To pin down the biaxial strain in the (0001) plane at which AlGaIn2O6 (P-6m2) had a minimum direct gap of 1.855 eV, within 0.010 eV, a series of PBEsol runs was made in SIESTA. Only a fixed set of settings was available for the simulations: -1, 0, +1 and +2 %.

A first calculation at 0 % yielded 1.930 eV. The first value was too high. Without knowing which way to move, we ran a second calculation at +1 %, which gave 1.859 eV. The value was within the tolerance of the target, which ended the search after two runs.